## Finding the strain along [110] under uniaxial stress that gives Pd8PI (P-4) the wanted volume per atom

This part concerns Pd8PI (P-4). Using PBE calculations in VASP 6.6.1, I search for the strain along [110] under uniaxial stress at which its volume per atom is 16.625 Å³, give or take 0.008 Å³. I have set up calculations at -2, -1, 0, +1 and +2 % only. Settings between these values are not possible.

My first calculation was at 0 %. The result is 16.565 Å³. The value so far was too low. Since stretching a crystal usually gives it more volume, I moved to +2 %, on the side this points to, and obtained 16.643 Å³. Between 0 % and +2 % the value must pass the target, so I calculated at +1 % next and got 16.605 Å³. No setting meets the tolerance. The target of 16.625 Å³ lies between the results for +1 % and +2 %, which are neighbours among the available settings, but neither result is close enough. The closer of the two is +2 %, at 16.643 Å³. A straight line between the two results reaches the target at about +1.5 %.